Question: at which pressure does the lattice parameter c of CoPd3Si2Ge2 (Pm) reach 6.118 Å, within 0.007 Å? Calculations with optB88-vdW in CP2K answer it. Runs are possible only at 0, 3, 6 and 9 GPa.

Starting at 0 GPa, the calculation returns 6.177 Å. Because pressure usually shortens the lattice parameters, a value that is too high calls for a step toward 3 GPa. That run yields 6.139 Å. The last two runs, joined by a straight line, point to about 4.7 GPa. The next run, at 6 GPa, the nearest available setting, gives 6.106 Å. The target, 6.118 Å, falls between two neighbouring settings, 3 GPa and 6 GPa. Neither result lies within the tolerance, so no setting fits. 6 GPa comes nearest with 6.106 Å. By linear interpolation, the target corresponds to about 4.9 GPa.